This search finds the pressure that gives GaB7N8 (Imm2) a volume per atom of 9.497 Å³, within 0.020 Å³. Each run is a rev-vdW-DF2 calculation in VASP 6.6.1. The accessible settings are limited to 0, 0.5, 1 and 1.5 GPa.

The search starts at 0 GPa, which gives 9.768 Å³.
The value so far is too high. Since pressure lowers the volume per atom, the next run uses 0.5 GPa, which gives 9.620 Å³.
Drawing a straight line through the last two points puts the target near 0.92 GPa. At 1 GPa, the nearest available setting, the value is 9.494 Å³.
That result meets the target of 9.497 Å³ within the tolerance. The search stops after three runs.